## Finding the biaxial strain in the (100) plane at which Hf3TiO8 (P2/m) attains a chosen density

This section concerns the biaxial strain in the (100) plane needed for the density of Hf3TiO8 (P2/m) to reach 7.951 g/cm³, within a tolerance of 0.005 g/cm³. I ran PBE calculations in Quantum ESPRESSO at successive settings. Calculations can be carried out only at the following settings: -0.5, 0, +0.5 and +1 %.

I started the search at 0 %, which gave 8.012 g/cm³.

Given that stretching a crystal usually lowers its density, and that the value so far was too high, the appropriate next setting was +1 %. At this setting I found 7.950 g/cm³. This is close enough to 7.951 g/cm³ to fall within the tolerance, so no further runs were needed.